## Matching a target maximum zone-centre phonon frequency without LO shift within crystals that contain nitrogen

Among 12 crystals that contain nitrogen, I want one whose maximum zone-centre phonon frequency without LO shift is 435.34 cm⁻¹, within 10.00 cm⁻¹. I run PET-MAD-S 1.6 in UPET 0.3.1, one candidate after another.

The table gives the known mean atomic mass of every candidate.

```
candidate	structure	mean atomic mass (u)
Hg2NF	R3m	108.5
ZrMoN2	R-3m	53.8
Mg2SiSnN4	I-4	31.4
In3Au3P2N2	P4mm	102.5
Cu2NCl	C2	44.1
Zr3HfTiN5	Cm	57.0
TaMo2N3	R32	69.1
TiNb5N6	P-6m2	49.7
YAlN2	P4/mmm	36.0
RuWN	P4/nmm	99.6
AlGaAsN	Pc	46.4
Y3Al2InN6	Cm	43.3
```

Earlier results for crystals that contain nitrogen show that those with a higher mean atomic mass mostly have a lower maximum zone-centre phonon frequency without LO shift. I use this to choose candidates.

The first calculation, for Cu2NCl, gives 583.98 cm⁻¹. That is above the target. Next is TaMo2N3, with a higher mean atomic mass of 69.1 u. Result: 478.75 cm⁻¹. Too high. Moving to a higher mean atomic mass, the next choice is RuWN (99.6 u), which yields 683.78 cm⁻¹. RuWN went the wrong way, contrary to the rule of thumb. The mean atomic mass does not decide everything. The search goes on. Since the result is too high, Hg2NF follows, its mean atomic mass being higher at 108.5 u. It gives 440.00 cm⁻¹. That matches 435.34 cm⁻¹, so the search ends here.